Finding a crystal with a set band gap among crystals with the zinc-blende structure

Among 9 crystals with the zinc-blende structure, which reaches a band gap of 1.2 eV to within 0.1 eV? FLEUR calculations with LDA (VWN), one candidate at a time, will tell. The calculations use structures relaxed previously with r2SCAN. The table gives the known mean atomic mass of every candidate.

| candidate | mean atomic mass (u) |
|---|---|
| AlAs | 51 |
| InN | 64 |
| AlN | 20 |
| ZnS | 49 |
| InAs | 95 |
| SiGe | 50 |
| PdSb | 114 |
| GaAs | 72 |
| ScN | 29 |

The mean atomic mass serves as a guide here, since earlier results for crystals with the zinc-blende structure show that a higher mean atomic mass mostly comes with a smaller band gap.

The first candidate is InN, with a band gap of 0.0 eV.

The value falls short of the target, so the next candidate has a lower mean atomic mass. ScN, at 29 u, gives 2.3 eV.

A straight line through the last two results gives a target mean atomic mass of about 46 u. ZnS, at 49 u, is the closest one left and yields 1.9 eV.

Since that is too high, AlAs, with a higher mean atomic mass of 51 u, is next. Result: 1.4 eV.

The search stops here. To reach the target of 1.2 eV, the crystal should have a mean atomic mass between 51 u and 64 u. No untried candidate lies in this window. The nearest value came from AlAs: 1.4 eV.